This study identifies, by calculation, the biaxial strain in the (010) plane required for the volume per atom of Sc4AlN5 (C2/m) to equal 10.827 Å³ within 0.050 Å³. All runs use PBE as implemented in VASP 6.6.1. The settings considered here are limited to -1.5, 0, +1.5 and +3 %.

Starting at 0 %, we obtain 10.969 Å³. The present value is too high. Because stretching a crystal usually gives it more volume, the appropriate next setting is −1.5 %, and this yields 10.720 Å³. The search terminates without success. The settings −1.5 % and 0 %, which are neighbours in the available range, bracket 10.827 Å³ without either meeting the tolerance. Of these, −1.5 % comes closest, with 10.720 Å³, and linear interpolation suggests approximately −0.9 %.